The task is to find the pressure at which LaHf3Bi5 (P-62m) has a lattice parameter a of 9.5220 Å, to within 0.0070 Å. The answer is sought through PET-OMat-S calculations in UPET. Runs can be performed only at 0, 1.5, 3 and 4.5 GPa.

The initial run is made at 0 GPa and gives 9.6404 Å.

The value so far is too high. Since pressure usually shortens the lattice parameters, the next setting is 1.5 GPa, which gives 9.5727 Å.

Linear estimation from the last two runs suggests 2.6 GPa. Taking the nearest available setting, 3 GPa, one obtains 9.5246 Å.

The result meets the target within the tolerance, and the search stops here, after three runs.